The task is to find which of 14 crystals that contain silicon has a band gap of 2.1 eV, within 0.2 eV. Single-candidate runs with mBJ in VASP 6.6.1 are used. All structures had been relaxed with r2SCAN before these calculations.

The following table gives the mean atomic mass, known beforehand, for every candidate.

```
candidate              mean atomic mass (u)
ZnAg2SiO4 (Pc)                           47
SiSn (wurtzite)                          73
ZrSiGeO6 (P2)                            32
SnSiO4 (P2_1)                            35
Y4SiO8 (C2/m)                            39
Na2MgSiO4 (Pc)                           20
SiGe3O8 (C2)                             31
Si3GeO8 (C2/m)                           24
Y2SiGeO7 (Cm)                            36
Li2La2Si3O10 (I4/mmm)                    32
In2SiGeO7 (Cm)                           40
SiO2 (P3_221)                            20
K6Au2Si5Ge3 (Pm)                         62
Zn2SiGeP4 (Pc)                           44
```

Trend for crystals that contain silicon from earlier results: higher mean atomic mass, mostly smaller band gap. The search follows this trend.

The search begins with Na2MgSiO4, for which the calculated band gap is 7.2 eV.

The value is above the target. The next candidate, ZnAg2SiO4, has a higher mean atomic mass (47 u) and gives 2.2 eV.

With a deviation from 2.1 eV inside the tolerance, this crystal is the one sought.